### Which biaxial strain in the (0001) plane gives Al7Co2Ni2Cu4 (P3m1) the mean nearest-neighbour distance we want?

Using MACE-MPA-0 in MACE, I look for the biaxial strain in the (0001) plane at which the mean nearest-neighbour distance of Al7Co2Ni2Cu4 (P3m1) equals 2.4274 Å, within 0.0006 Å. Keep in mind that the calculations cover just -3.6, -2.4, -1.2 and 0 %. Values in between were not computed.

My first run, at -2.4 %, gives 2.4225 Å.

The value so far is too low. Since stretching a crystal usually moves its atoms apart, I know which side to search on, and I try -1.2 % next. It gives 2.4274 Å.

This meets the target of 2.4274 Å within the tolerance, and the search stops.